Tuning the density of Cd3HgTe2Se2 (Pmm2) by biaxial strain in the (001) plane

This search varies the biaxial strain in the (001) plane for Cd3HgTe2Se2 (Pmm2). The target is a density of 6.73 g/cm³, give or take 0.01 g/cm³. The calculations use LDA in GPAW. Runs are possible only at -3, -2, -1 and 0 %.

The search begins with a run at 0 %, which gives 6.60 g/cm³. The current value is too low. The next setting follows from physics, because stretching a crystal usually lowers its density. We choose -1 %. It yields 6.64 g/cm³. By a linear estimate, the target lies at about -3.3 %. The next run is at -3 %, the nearest available setting. It yields 6.72 g/cm³. The run at -3 % gives 6.72 g/cm³, which meets the target of 6.73 g/cm³. The search took three runs.

The runs appear below in the order in which they were carried out.

| strain (%) | density (g/cm³) |
|---|---|
| 0 | 6.60 |
| -1 | 6.64 |
| -3 | 6.72 |